## Finding the biaxial strain in the (0001) plane that gives K3Sb (P6_3/mmc) its wanted density

Calculations with SevenNet-l3i5 in SevenNet 0.13.0 tell us at which biaxial strain in the (0001) plane the density of K3Sb (P6_3/mmc) equals 2.29 g/cm³ within 0.01 g/cm³. Only the settings -1, 0, +1 and +2 % are available for a run, and the search stays within them.

The search begins at +2 %, which gives 2.17 g/cm³. At this point the value is too low. The next run uses 0 %, because stretching a crystal usually lowers its density, and it gives 2.25 g/cm³.

A straight line through the last two runs reaches the target at about -1.0 %. The nearest available setting is -1 %, and it gives 2.29 g/cm³. With this value inside the tolerance, no further run is needed.